The goal is the biaxial strain in the (0001) plane at which GaAlP2 (R3m) has a volume per atom of 21.8 Å³, to within 0.1 Å³. Each run uses MACE-MPA-0 in MACE. Only 0, +1.5, +3 and +4.5 % are open to calculation.

Start at 0 %. This gives 20.8 Å³. The value so far is too low. Since stretching a crystal usually gives it more volume, the next setting is +3 %. It gives 21.7 Å³. The target is met at +3 %, with 21.7 Å³. That took two runs in total.